For Nb3WO8 (Cmmm), we ask which biaxial strain in the (010) plane gives a volume per atom of 11.449 Å³, with a tolerance of 0.040 Å³, and answer it with r2SCAN runs in VASP 6.6.1. Runs can be performed at -2, -1, 0, +1 and +2 %, but not at any intermediate setting.

The first calculation, at 0 %, yields 11.641 Å³. Because stretching a crystal usually gives it more volume, a value that is too high points toward -2 %. That run gives 11.258 Å³.

Drawing a straight line through the latest two points puts the target near -1.0 %. At -1 %, the closest setting, the result is 11.451 Å³. That result meets the target of 11.449 Å³ within the tolerance, and we stop after three runs.